This protocol describes a search through 11 crystals that contain yttrium for a Young's modulus of 39.01 GPa, within 9.00 GPa. The candidates are calculated one by one with the unnamed code at the PBEsol level. Earlier calculations already give the mean nearest-neighbour distance for every candidate. These values are collected in the following table.

| candidate | mean nearest-neighbour distance (Å) |
|---|---|
| Li2YSbTe4 (P2/m) | 3.00 |
| Y6ScAlN8 (C2/m) | 2.34 |
| YCdPd (P-62m) | 2.84 |
| Y4CdAgHg2 (R-3m) | 3.12 |
| YAl4N5 (C2/m) | 2.01 |
| Li2YSbSe4 (P2/m) | 2.80 |
| YSc3O6 (Pmn2_1) | 2.12 |
| YMg (P-6m2) | 3.31 |
| YSc3N (Pm-3m) | 2.48 |
| Ba2YNbO6 (P4/mmm) | 2.21 |
| Y2Sc2O (P4/mmm) | 2.49 |

Earlier results for crystals that contain yttrium show that those with a larger mean nearest-neighbour distance mostly have a lower Young's modulus. This guides the choice of the next candidate. We start with Ba2YNbO6 and obtain a Young's modulus of 197.00 GPa. The result is above the target. We therefore choose a candidate with a larger mean nearest-neighbour distance, namely YCdPd (2.84 Å), and obtain 67.11 GPa. The last two results, on a straight line, point to a mean nearest-neighbour distance of roughly 2.98 Å. Among those left, Li2YSbTe4 is closest (3.00 Å). Result: 53.17 GPa. A straight line through the last two results puts the target at a mean nearest-neighbour distance of about 3.16 Å. Of the remaining candidates, Y4CdAgHg2 (3.12 Å) comes nearest. It gives 78.54 GPa. Against expectation, the value for Y4CdAgHg2 moved away from the target. We keep in mind that the mean nearest-neighbour distance is only a rough guide and carry on. Since we are above the target, we move to a larger mean nearest-neighbour distance. YMg, at 3.31 Å, gives 40.00 GPa. That meets the target of 39.01 GPa, so the search stops with this crystal.